Determination of the biaxial strain in the (0001) plane yielding a specified mean nearest-neighbour distance for WMoSe2S2 (P3m1)

Calculations with GFN1-xTB in tblite were used to find the biaxial strain in the (0001) plane at which WMoSe2S2 (P3m1) attains a mean nearest-neighbour distance of 2.4913 Å, within 0.0010 Å. Calculations can be performed only at the following settings: -2, -1, 0, +1 and +2 %.

A first run was made at 0 % and gave 2.4752 Å. The result up to this point was too low. This, together with the fact that stretching a crystal usually moves its atoms apart, led to +2 % being calculated next, and 2.4907 Å was obtained. The value agrees with the target of 2.4913 Å within the tolerance, and the search was therefore stopped after two runs.